The biaxial strain in the (100) plane at which the strain normal to the plane of Li2MnSiO4 (I-42m) reaches -0.35 %, within 0.08 %, was determined by calculations with MACE-MPA-0 in MACE 0.3.16. Only -1, -0.5, +0.5 and +1 % are available as settings for these runs.

First, a run at -0.5 % was made, giving 0.45 %.
The run so far gave a value that is too high, and a crystal that is stretched in a plane usually gets thinner across it. This points towards +0.5 %, which was run next and gave -0.39 %.
The target of -0.35 % is met within the tolerance, so no further runs were needed.
An interpolation between the runs places exactly -0.35 % at about +0.452 %.